The question addressed is which of 9 crystals of space group Pmn2_1 has a bulk modulus of 59.6 GPa, within 0.3 GPa. The bulk modulus is calculated one candidate at a time with GFN1-xTB in tblite.

Below, the candidates are listed together with their mean nearest-neighbour distance, known from earlier calculations.

```
candidate    mean nearest-neighbour distance (Å)
GaAlAs2                                    2.436
In2AsP                                     2.590
B2PN                                       1.691
Ge7Sn                                      2.500
In3AsP2                                    2.587
GaAlP2                                     2.405
Al2AsP                                     2.385
Al3Ga3As4P2                                2.411
GaInAsP                                    2.462
```

The selection is guided by a trend seen in earlier results for crystals of space group Pmn2_1: where the mean nearest-neighbour distance is larger, the bulk modulus is mostly lower.

A first calculation was made for In3AsP2, giving 62.4 GPa. Since the result was too high, In2AsP was chosen next for its larger mean nearest-neighbour distance of 2.590 Å. A value of 59.7 GPa was obtained. For In2AsP, a value of 59.7 GPa was found, which meets the target of 59.6 GPa. The search took two runs.